# Target ionisation energy among films with (100) faces

Candidates are taken from 13 films with (100) faces and calculated one by one with GPAW at the PBE+D3(BJ) level, until one has an ionisation energy within 0.100 eV of 4.582 eV. Crystal structures were relaxed with PBEsol before these calculations. The table lists the band gap of every candidate, taken from earlier calculations.

```
candidate        crystal structure                     film  band gap (eV)
MgSiO3(100)                   C2/m                   20.7 Å          3.370
GeO2(100)                   rutile                   11.1 Å          1.931
MgPbO2(100)                 P4/nmm                    4.0 Å          1.837
Mg3H2I2Cl2(100)                  –    7 Å, I at the surface          2.481
Al5AsP4(100)                   I-4                    8.7 Å          0.580
GeSnO4(100)                P-42_1m                    4.6 Å          2.497
Mg3H2Cl4(100)                    –   7 Å, Cl at the surface          4.450
Ga2InAs2P(100)               I-4m2                    4.0 Å          1.256
SiGeO4(100)                   Cmmm                    6.1 Å          3.136
Mg4ZnO5(100)                     –  13 Å, Mg at the surface          0.222
Ga2O3(100)                    C2/m                    6.0 Å          2.237
GaInO3(100)                   C2/m                    6.4 Å          1.954
Sb2PClO(100)                P4/nmm                    7.8 Å          0.541
```

In earlier results for films with (100) faces, band gap and ionisation energy mostly rise together: a larger band gap means a higher ionisation energy. This informs which candidate is tried.

For Ga2InAs2P(100), the first candidate, the calculation gives 4.865 eV.

Above target. A candidate with a smaller band gap is taken: Al5AsP4(100), band gap = 0.580 eV, giving 5.241 eV.

With Al5AsP4(100), the search moved away from the target, showing that band gap is not all that counts. Since the value is above the target, Mg4ZnO5(100) is chosen for its smaller band gap (0.222 eV). Result: 4.270 eV.

A straight line through the last two results puts the target at a band gap of about 0.337 eV. Of the candidates left, Sb2PClO(100) comes nearest, at 0.541 eV, and it gives 4.525 eV.

The crystal sought has been found, after four runs.